**Looking for a crystal with a chosen density among crystals of three elements**

In this part I wanted to find out which of 11 crystals of three elements has a density of 7.24 g/cm³, within 0.40 g/cm³. I calculated the density for one candidate at a time with PBEsol in Quantum ESPRESSO.

Since the mean atomic mass was already available for all candidates, I collected it in this table.

| candidate | structure | mean atomic mass (u) |
|---|---|---|
| AlInAs2 | F-43m | 72.9 |
| Ta2CuRu | I4/mmm | 131.6 |
| AlIn4Sb5 | I-4m2 | 109.5 |
| Ga3SbN4 | P-43m | 48.4 |
| Hf3Si3N8 | C2 | 52.3 |
| K3PCl6 | Fm-3m | 36.1 |
| Ti3TaAl8 | Imm2 | 45.0 |
| TiAlMo2 | P4/mmm | 66.7 |
| Hf2Ta3N5 | R-3m | 97.0 |
| Cr2Mo2C3 | C2/m | 47.4 |
| TaNbN2 | Fdd2 | 75.5 |

My choice was guided by a trend in earlier results for crystals of three elements: those with a higher mean atomic mass mostly also have a higher density.

The search started with Ga3SbN4, whose density turned out to be 6.14 g/cm³. Since the result was below the target, I moved to a higher mean atomic mass and tried Hf3Si3N8 (52.3 u), which gave 7.49 g/cm³. I took this crystal as the answer, having made two runs.